**Target density within crystals of three elements**

The target is a density of 3.419 g/cm³, within 0.300 g/cm³. The candidates are 11 crystals of three elements. One candidate at a time is calculated with SevenNet-l3i5 in SevenNet.

Already known for all candidates is the mean atomic mass. It appears in the table.

<table>
<tr><th>candidate</th><th>mean atomic mass (u)</th></tr>
<tr><td>GaCu6Ge (Pmm2)</td><td>65</td></tr>
<tr><td>Ga5As3P2 (R3m)</td><td>64</td></tr>
<tr><td>HfTiMo2 (P2/m)</td><td>105</td></tr>
<tr><td>CuScO2 (R-3m)</td><td>35</td></tr>
<tr><td>Ga4GeS8 (C2/m)</td><td>47</td></tr>
<tr><td>Al2CoNi (P4/mmm)</td><td>43</td></tr>
<tr><td>Cu2AuSn3 (C2/m)</td><td>113</td></tr>
<tr><td>ZnAlRe2 (P4/mmm)</td><td>116</td></tr>
<tr><td>LaZn2Al2 (P-3m1)</td><td>65</td></tr>
<tr><td>HfTiO2 (P-6)</td><td>65</td></tr>
<tr><td>Li2VSe2 (Fmm2)</td><td>45</td></tr>
</table>

Earlier results for crystals of three elements show a trend. Those with a higher mean atomic mass mostly have a higher density. This guides the choice of candidate.

The calculation for Ga5As3P2 comes first. Its density is 4.700 g/cm³. The value is too high. The search moves to a lower mean atomic mass. For Li2VSe2, with 45 u, the result is 3.594 g/cm³. This crystal is the one that was looked for.